At which biaxial strain in the (0001) plane does the volume per atom of Ti3Ga (P6_3/mmc) come to 16.009 Å³, within 0.030 Å³? This is answered with PET-OMat-S in UPET. Runs are available only at -1.5, -0.75, 0, +0.75 and +1.5 %.

The first setting is 0 %. It gives 16.366 Å³. The next run uses -0.75 % and gives 16.191 Å³. This choice follows from the last result, which was too high, and from the fact that stretching a crystal usually gives it more volume. A linear estimate from the last two runs puts the target near -1.53 %. The closest available setting is -1.5 %, which gives 16.027 Å³. This is within the tolerance. The search ends here.